**Finding the right band gap among crystals of space group P3m1 that contain nitrogen**

This search goes through 8 crystals of space group P3m1 that contain nitrogen looking for a band gap of 1.65 eV (tolerance 0.06 eV). Each candidate is calculated on its own, using PBE in FLEUR MaX-R8.1. The mean atomic mass of each candidate is already known:

| candidate | mean atomic mass (u) |
|---|---|
| AlGaSbN | 58.12 |
| ScAl2InN4 | 33.72 |
| Ga3AlN4 | 36.52 |
| Al2Ga2AsN3 | 38.79 |
| TaMo7N8 | 60.29 |
| ScGaIn2N4 | 50.04 |
| YScGaN3 | 40.93 |
| Zr2HfTaN4 | 74.74 |

Earlier results for crystals of space group P3m1 that contain nitrogen show that those with a higher mean atomic mass mostly have a smaller band gap, which helps pick the next candidate.

The first run is YScGaN3, giving 0.86 eV.

Too low, so we chose ScAl2InN4, with a lower mean atomic mass of 33.72 u. It gives 1.62 eV.

So this crystal is the one the search was after. Done after two runs.